Screening crystals of three elements for a target minimum direct gap

We look for a crystal among 14 crystals of three elements whose minimum direct gap is 0.858 eV, to within 0.200 eV. Each candidate is calculated in turn with PBE+D4, using CP2K 2026.2.

Known values of the mean atomic mass for the candidates are collected in this table.

| candidate | structure | mean atomic mass (u) |
|---|---|---|
| Mg3ZnO4 | Pm-3m | 25 |
| CaCdF4 | R-3m | 38 |
| CuAuBr2 | P-4m2 | 105 |
| KAgO | I4/mmm | 54 |
| GaAlN2 | P-4m2 | 31 |
| BaLiH3 | cubic perovskite | 29 |
| AlAgSe2 | I-42d | 73 |
| GaInSe2 | R3m | 86 |
| KNaF2 | R-3m | 25 |
| AlPO4 | P6_3mc | 20 |
| Li4HN | I4_1/a | 7 |
| ZnCdSe2 | P-4m2 | 84 |
| Sr2NCl | R-3m | 56 |
| NaBiO2 | C2/c | 66 |

For crystals of three elements, previous results indicate that the minimum direct gap is mostly smaller where the mean atomic mass is higher. This trend is used to choose candidates.

Starting with CaCdF4, we obtain a minimum direct gap of 4.575 eV. The result lies above the target. We therefore move to a higher mean atomic mass and calculate CuAuBr2 (105 u), which yields 0.256 eV. A straight line through the last two results places the target at a mean atomic mass of about 96 u. The closest remaining candidate is GaInSe2 (86 u), which gives 0.310 eV. The result lies below the target. We therefore move to a lower mean atomic mass and calculate AlAgSe2 (73 u), which yields 1.180 eV. Following a straight line through the last two results, the target should lie near a mean atomic mass of 78 u. The closest remaining candidate, ZnCdSe2 at 84 u, gives 0.779 eV. This is the crystal that was looked for, so the search ends here.